Which of 9 crystals that contain manganese has a density of states near the Fermi level of 0.290 states/eV per atom, within 0.020 states/eV per atom? Calculations with OFR2 in VASP, one candidate at a time, can find out. Earlier calculations already give the volume per atom of each candidate, as the table shows.

\begin{tabular}{lrr}
\hline
candidate & structure & volume per atom (Å³) \\
\hline
MnPt2Sn & Heusler & 16.20 \\
MnPd2Sn & Heusler & 15.93 \\
MnCo2Sn & Heusler & 12.89 \\
MnCo2Pb & Heusler & 13.61 \\
MnNi & CsCl type & 11.98 \\
MnAu2Sn & Heusler & 18.11 \\
Mn2N & P-31m & 9.62 \\
MnAg2Sn & Heusler & 17.89 \\
MnInCo2 & Heusler & 12.82 \\
\hline
\end{tabular}

Previous results offer a hint for crystals that contain manganese: where the volume per atom is larger, the density of states near the Fermi level is mostly lower.

The first candidate is MnNi, and its density of states near the Fermi level comes out as 0.725 states/eV per atom.

Above the target, then. Next in line is MnAg2Sn, chosen for its larger volume per atom of 17.89 Å³, and it gives 0.293 states/eV per atom.

This crystal fits, and the search ends here.